Among 9 crystals that contain bromine, we look for one whose effective hole mass is 1.109 mₑ, to within 0.060 mₑ. Each candidate is calculated in turn with r2SCAN+D3(BJ), using VASP. For each candidate, the band gap is already known from previous calculations, and the table below gathers them.

```
candidate  structure  band gap (eV)
SnPBr           P3m1          0.900
BeBr2           Ibam          5.947
GePbBr6         P312          1.292
SrCaBr4       P4/nmm          3.718
TeBr            C2/m          0.963
GeBr4          P-43m          2.707
BiBrO         P4/nmm          2.548
Be2BrCl3          Cm          6.653
NbBr5           I4/m          1.285
```

Among crystals that contain bromine, a larger band gap has mostly gone together with a larger effective hole mass in earlier results, and the search makes use of this.

The first candidate is NbBr5, whose effective hole mass comes out as 2.012 mₑ.

Since the value is too high, the next candidate is SnPBr, with a smaller band gap of 0.900 eV. Its result is 0.619 mₑ.

Joining the last two results by a straight line, we expect the target at a band gap of about 1.035 eV. Among those left, TeBr (0.963 eV) is nearest and gives 1.613 mₑ.

The search therefore finishes without finding the crystal it was meant to find. From the values obtained and the rule behind the choice of candidates, one expects that crystal to have a band gap in the range from 0.900 eV to 0.963 eV. The candidates still untried all lie outside this range. The closest value seen so far is 0.619 mₑ, obtained for SnPBr.